To find the pressure at which SrHfAl2O6 (R32) has a volume per atom of 10.166 Å³ (within 0.010 Å³), I ran a series of SevenNet-0 calculations in SevenNet. The available settings are limited to 0, 1.5, 3 and 4.5 GPa, so the answer has to be taken from among these.

At 0 GPa, the calculation gives 10.417 Å³. Because pressure lowers the volume per atom, and the current value is too high, the appropriate next step is 1.5 GPa. The run there gives 10.329 Å³. A straight line through the last two runs reaches the target at about 4.3 GPa. The nearest available setting is 4.5 GPa, which gave 10.162 Å³. This agrees with 10.166 Å³ within the tolerance, so no further runs are needed.